**The biaxial strain in the (0001) plane at which GeSnSe2 (R-3m) reaches a given in-plane stress**

Task: find the biaxial strain in the (0001) plane at which GeSnSe2 (R-3m) has an in-plane stress of −0.550 GPa, within 0.090 GPa. The runs use PBEsol in Quantum ESPRESSO. The choice of setting is limited to -1, -0.5, +0.5 and +1 %.

First run: −1 %. Result: −0.976 GPa. The value so far is too low. We know that more stretching needs more tensile stress. So the next setting is +0.5 %. It gives 0.420 GPa. A linear estimate from the last two runs gives about −0.54 %. The closest setting we can use is −0.5 %. The result is −0.498 GPa. This is within the tolerance of the target value. We stop here after three runs.